**Zn4HgTe2Se3 (R3m): adjusting the share of Se replaced by S to obtain a set mean nearest-neighbour distance**

For Zn4HgTe2Se3 (R3m), the share of Se replaced by S was varied to bring the mean nearest-neighbour distance to 2.423 Å, within 0.004 Å. Each run was a PET-OMAD-S calculation in UPET 0.3.1. Because runs were possible at 0, 33.3, 66.7, 83.3 and 100 % only, the search was restricted to this set of settings.

The search began at 66.7 %, with a result of 2.448 Å.

The value was above the target. Since one run could not show the direction, a second run was made at 100 %, which gave 2.422 Å.

This met the target of 2.423 Å within the tolerance, so the search was complete.